## The mean nearest-neighbour distance of ZrHf3O8 (C222) as a function of biaxial strain in the (010) plane

Our task is to find the biaxial strain in the (010) plane that brings the mean nearest-neighbour distance of ZrHf3O8 (C222) to 2.0874 Å, within 0.0020 Å. Each trial is a calculation with PET-OMat-S+D3(BJ), run in UPET. The choice is restricted. Runs are possible at -1, 0, +1 and +2 %, and not at values in between.

At +1 %, the starting point, the value comes out as 2.0730 Å. Here the result is too low. Since stretching a crystal usually moves its atoms apart, we can tell where to look rather than guess. The next run uses +2 %, and it yields 2.0874 Å. That is close enough to 2.0874 Å, and we can stop here.